The question is this. At which biaxial strain in the (100) plane does the mean nearest-neighbour distance of Hf4TiC5 (Immm) reach 2.280 Å, within 0.002 Å? Calculations with MACE-MPA-0 in MACE 0.3.16 will answer it. The choice of setting is limited. A run can be made at -1.6, -0.8, 0, +0.8 and +1.6 % only.

The first run, at -0.8 %, gives 2.271 Å. The current value is too low. We recall that stretching a crystal usually moves its atoms apart. This points to +0.8 % as the next setting, and the calculation gives 2.291 Å.

A linear estimate from the last two results points to about -0.08 %. We take the closest setting, 0 %, and obtain 2.281 Å. The result is close enough to 2.280 Å. The search is complete after three runs.

The runs described so far are gathered in the table below, in their original order.

| strain (%) | mean nearest-neighbour distance (Å) |
|---|---|
| -0.8 | 2.271 |
| 0.8 | 2.291 |
| 0 | 2.281 |